The question is at which pressure the lattice parameter a of HgTe (zinc blende) reaches 6.210 Å, within 0.010 Å. I answered it with SCAN calculations in VASP. At the moment the only settings I can compute are 0, 2, 4, 6 and 8 GPa.

I started at 0 GPa. That gives 6.490 Å. Right now the value is too high. Since pressure usually shortens the lattice parameters, I moved to 2 GPa. The value there is 6.397 Å. The linear estimate from the last two runs is about 6.0 GPa. I used 6 GPa, the closest setting, and got 6.259 Å. From the last two runs, a linear estimate gives about 7.4 GPa. The closest available choice is 8 GPa. The result there is 6.205 Å. This is close enough to 6.210 Å. The search ends after four runs.